### The maximum zone-centre phonon frequency without LO shift of crystals of space group P4/mmm and the search for a target value

Goal: a maximum zone-centre phonon frequency without LO shift of 726 cm⁻¹ ± 10 cm⁻¹ among 12 crystals of space group P4/mmm. Candidates are calculated one by one (SevenNet-l3i5, SevenNet). Candidates with their known mean atomic mass:

```
candidate  mean atomic mass (u)
Al8NiCuW2                  58.8
HfV3N4                     48.4
Fe5Co4Pt                   71.0
LiLaRu2O6                  44.4
ZnCd2Pt                   121.3
Sr2NbGaO6                  43.4
KLaRu2O6                   47.6
Al4CuIr                    60.6
HfTaC2                     95.9
TaAl5CuW                   70.4
Rb2Sn2O5                   54.3
NaLaRu2O6                  46.0
```

Earlier results for crystals of space group P4/mmm show that those with a higher mean atomic mass mostly have a lower maximum zone-centre phonon frequency without LO shift. This guides the choice.

For HfV3N4, tried first, the maximum zone-centre phonon frequency without LO shift comes out at 634 cm⁻¹.

Below the target, so a lower mean atomic mass is needed: Sr2NbGaO6, at 43.4 u, gives 730 cm⁻¹.

The result meets 726 cm⁻¹ within the tolerance, and this crystal is the one looked for.